Question: which of the 8 crystals that contain indium reaches a band gap of 3.3 eV, within 0.1 eV? It is answered by calculating one candidate at a time with revTPSS in VASP. The crystal structures were relaxed beforehand with another method, PBE.

Known in advance is the mean atomic mass of every candidate:

```json
[
  {"candidate": "GaIn4Sb3As2", "structure": "R3m", "mean atomic mass (u)": 104.41},
  {"candidate": "Al2Ga3InP6", "structure": "Cm", "mean atomic mass (u)": 46.98},
  {"candidate": "Sc2Al3GaIn2O12", "structure": "R3", "mean atomic mass (u)": 33.11},
  {"candidate": "LiInTe2", "structure": "I-42d", "mean atomic mass (u)": 94.24},
  {"candidate": "InFe2BiO6", "structure": "R3", "mean atomic mass (u)": 53.15},
  {"candidate": "In2CdSe4", "structure": "I-42m", "mean atomic mass (u)": 93.99},
  {"candidate": "InAuTeS", "structure": "R3m", "mean atomic mass (u)": 117.86},
  {"candidate": "Al2InN3", "structure": "P-3m1", "mean atomic mass (u)": 35.13}
]
```

Since earlier results for crystals that contain indium mostly pair a higher mean atomic mass with a smaller band gap, this trend directs the search. The search begins with GaIn4Sb3As2, which gives 0.0 eV. To bring the value up, Sc2Al3GaIn2O12 is taken next, since its mean atomic mass is lower (33.11 u). The result is 3.3 eV. The search therefore ends here, after two runs, with the crystal that reaches 3.3 eV.